# Matching a wanted maximum zone-centre phonon frequency without LO shift within crystals of space group Cm

We search 12 crystals of space group Cm for a maximum zone-centre phonon frequency without LO shift of 311.84 cm⁻¹, within 20.00 cm⁻¹, running PBEsol in the unnamed plane-wave code on a single candidate at each step. We already know the mean atomic mass of each candidate. The values follow.

```
candidate    mean atomic mass (u)
MgZn2Te2Se                   81.5
Sc3Al2InN6                   32.3
Al2InAsP2                    50.9
SiGe3Sn2N8                   42.5
SiGe8Sn                      72.8
Au2GeSe3                    117.2
WSnO5                        54.6
Zn2CdTe2Se                   96.2
MgZn4CdO6                    41.2
LuAl2GaO6                    39.5
ZnCdHg4S6                    97.7
CdCu2PbTeS3                  83.8
```

The choice follows a trend in earlier results for crystals of space group Cm: where the mean atomic mass is higher, the maximum zone-centre phonon frequency without LO shift is mostly lower.

First, we calculate Sc3Al2InN6 and obtain 701.28 cm⁻¹.

This is too high, so the next candidate has a higher mean atomic mass: SiGe8Sn, at 72.8 u. It gives 375.02 cm⁻¹.

Joining the last two results by a straight line gives a mean atomic mass of roughly 80.6 u. We take MgZn2Te2Se (81.5 u), the nearest candidate left, and obtain 298.63 cm⁻¹.

This crystal is the one the search looks for, so the search ends here.